The aim is to find the share of O replaced by Se at which the maximum gap near the Fermi level of GeO2 (P3_121) equals 2.326 eV to within 0.080 eV. Calculations were performed with r2SCAN in the unnamed code. The computed settings are restricted to 0, 2.08, 4.17 and 16.67 %.

Starting at 4.17 %, the calculation gives 2.519 eV. This is above the target. A single run does not show which direction to take, so a second run was made at 2.08 %, giving 2.578 eV. From a straight line through the previous two runs, the target is expected at about 11.0 %. The next run was therefore made at 16.67 % and gives 2.315 eV. With this result inside the tolerance, the search is complete. It required three runs.